For Si3N4 (P6_3/m), we seek the strain along [1-100] under uniaxial stress at which the volume per atom equals 10.70 Å³ within 0.01 Å³, using CHGNet 0.3.0 calculations in the chgnet package. For reference, the available settings are 0, +1.2, +2.4 and +3.6 %, and no others.

Starting at +3.6 %, the calculation gives 10.80 Å³. A value that is too high calls for a change of setting, and stretching a crystal usually gives it more volume. The next choice is +1.2 %, with a result of 10.70 Å³. The value is now close enough to 10.70 Å³, and the search ends after two runs.